Search over thickness of a film with (110) faces for a wanted electron affinity of MgSiN2 (I-42d)

Calculations with PBE in VASP determine the thickness of a film with (110) faces that brings the electron affinity of MgSiN2 (I-42d) to 2.75 eV within 0.02 eV. The available settings are limited to 4.9, 6.5, 8.2 and 9.8 Å.

First run at 4.9 Å gives 3.06 eV. 6.5 Å is tried next, as the first run, made at the outermost setting, came out too high and left settings on one side only. Result: 2.92 eV. Moving further the same way, to 8.2 Å, gives 2.83 eV. The step helped but not enough. Continuing to 9.8 Å gives 2.74 eV. That matches 2.75 eV within tolerance, and the search stops here, after four runs.